Calculations with PBEsol in Quantum ESPRESSO are used to find the biaxial strain in the (111) plane at which ScNiSb (half-Heusler) has a density of 6.80 g/cm³, within 0.01 g/cm³. Runs are possible only at the following settings: -0.5, 0, +0.5 and +1 %.

The search is started at 0 %, where 6.83 g/cm³ is obtained. Because stretching a crystal usually lowers its density, and the value so far is too high, the search was moved to +0.5 %. A value of 6.78 g/cm³ was found. The search ends without a setting being found. The results for 0 % and +0.5 %, which are neighbours among the available settings, enclose 6.80 g/cm³, yet both lie outside the tolerance. +0.5 % comes closest, at 6.78 g/cm³. By linear interpolation, 6.80 g/cm³ would be reached at about +0.30 %.